At which share of In replaced by Ga does the lattice parameter a of In3Au3Sb2 (Pmm2) reach 4.80 Å, within 0.03 Å? Calculations with PBE in VASP answer this. Runs are possible only at 0, 33.3, 66.7 and 100 %.

The first run, at 66.7 %, gives 4.70 Å.

The value is too low. A single run gives no direction, so the next try is at 33.3 %. The result is 4.87 Å. The results for 33.3 % and 66.7 % lie on either side of 4.80 Å. These are neighbouring settings. Neither falls within the tolerance. The closer result comes from 33.3 %: 4.87 Å. A straight line between them would reach 4.80 Å near 47 %.